Thickness of a film with (110) faces as a means to set the minimum direct gap of ZnSe (zinc blende)

We determine, with PBEsol in VASP 6.6.1, the thickness of a film with (110) faces at which ZnSe (zinc blende) attains a minimum direct gap of 1.79 eV to within 0.02 eV. Calculations are available only at 6, 10, 13.9 and 17.9 Å.

The first run, at 17.9 Å, gives 1.56 eV.

Since the first run used an end setting and fell short, the remaining candidates lie on one side only. The next run, at 13.9 Å, gives 1.65 eV.

The last step did not go far enough. The next run, at 6 Å, gives 1.96 eV.

The target lies between the results at 6 Å and 13.9 Å, so 10 Å is tried next. It gives 1.79 eV.

This satisfies the tolerance, and the search is complete after four runs.